Searching among crystals that contain oxygen for a chosen reflectance at 589 nm

In this example we have 8 crystals that contain oxygen and want to find one whose reflectance at 589 nm is 16 %, within 1 %. The reflectance at 589 nm is calculated for one candidate at a time, using TPSS in VASP 6.6.1. The structures used here were not relaxed with the same method but had been relaxed beforehand with r2SCAN. Before we start, it helps to look at what earlier calculations tell us. The following table gives the band gap for each candidate.

```
candidate  structure  band gap (eV)
GeO2            Pbca           2.29
Ta2ZnO6     P4_2/mnm           2.99
NbO2            Pbca           0.00
In2O3           R-3c           1.26
VInO3            R3c           0.00
TiO2            Pbca           2.35
RuO2          rutile           0.00
WO2             Pbca           0.00
```

Earlier results for crystals that contain oxygen show that those with a larger band gap mostly have a lower reflectance at 589 nm, and we can use this to guide our choice.

The first candidate is VInO3, and the calculation gives a reflectance at 589 nm of 19 %. The result is too high. Following our rule, we turn to In2O3, which has a larger band gap of 1.26 eV, and obtain 17 %. That is close enough to 16 %, which makes this crystal the one we wanted. We needed two runs to find it.